The pressure at which Si11Sn (Cm) reaches the wanted density

In this part we want to find the pressure at which the density of Si11Sn (Cm) reaches 2.631 g/cm³, within 0.010 g/cm³. To answer this we ran calculations with MACE-MPA-0 in MACE. Only the settings 0, 2, 4, 6 and 8 GPa were possible for the runs.

The first run, at 8 GPa, gives 2.819 g/cm³.

Our current value is too high. From physics we expect that pressure raises the density. Following that, we chose 6 GPa, and it gave 2.763 g/cm³.

Drawing a straight line through the last two results puts the target near 1.3 GPa, so we ran the closest available setting, 2 GPa, and got 2.636 g/cm³.

This is close enough to 2.631 g/cm³, and we are done after three runs.